At which strain along [100] under uniaxial stress does the volume per atom of Cu3AuSn4 (P2/m) reach 20.42 Å³, within 0.01 Å³? SevenNet-l3i5 calculations in SevenNet answer this. Calculations are limited to the settings -1.5, 0, +1.5 and +3 %.

The first run, at +1.5 %, gives 20.50 Å³.

The current result is too high. Because stretching a crystal usually gives it more volume, the step goes to 0 %. It gives 20.42 Å³. The result is close enough to 20.42 Å³, and the search ends here.